## Picking from crystals that contain selenium the crystal closest to a target density

Target: a density of 4.52 g/cm³, give or take 0.10 g/cm³. Candidates: 10 crystals that contain selenium. Method: PBEsol in the unnamed code, one crystal per run.

For each candidate we already have the mean atomic mass:

| candidate | mean atomic mass (u) |
|---|---|
| Zn2Cd3Hg3Se8 (Cmm2) | 106 |
| Ag4As4Se7S (R3m) | 82 |
| Mg8TeSeS6 (Pm) | 37 |
| Mn2CrSe3 (C2/m) | 66 |
| AlWSe4 (Cmmm) | 88 |
| Sn3TeSe2 (C2/c) | 107 |
| Zn5HgTe5Se (P3m1) | 104 |
| Na2Ag2Sb4Se7S (Cm) | 83 |
| CaCu2SiSeS3 (Cm) | 46 |
| AlInCu2SeS3 (P1) | 56 |

In earlier results for crystals that contain selenium, mean atomic mass and density mostly rise together: a higher mean atomic mass, a higher density. That tells us where to look.

The first run, for Na2Ag2Sb4Se7S, gives 5.87 g/cm³. Too high. So next a crystal with a lower mean atomic mass: AlInCu2SeS3, whose mean atomic mass is 56 u. It gives 4.58 g/cm³. That fits, so the search stops with this crystal after two runs.